Finding the strain along the line at right angles to a shortest lattice vector under uniaxial stress that gives W2MoSe3S3 (single layer) a chosen mean nearest-neighbour distance

At what strain along the line at right angles to a shortest lattice vector under uniaxial stress does the mean nearest-neighbour distance of W2MoSe3S3 (single layer) reach 2.468 Å, to within 0.001 Å? We answer this with calculations using GFN1-xTB in tblite 0.8.0. We can carry out runs at 0, +1.2, +2.4 and +3.6 % and at no other settings.

We begin at 0 % and obtain 2.458 Å. So far the value is too low. Physics gives a clear hint here: stretching a crystal usually moves its atoms apart. Following that hint, we move to +1.2 % and obtain 2.462 Å.

Right direction, not far enough. At +2.4 %, one step further, the result is 2.465 Å. Drawing a straight line through the last two results, we expect the target at roughly +3.6 %. We run at +3.6 %, the closest available setting, and obtain 2.468 Å. The search is finished, since this value is close enough to 2.468 Å. It took four runs.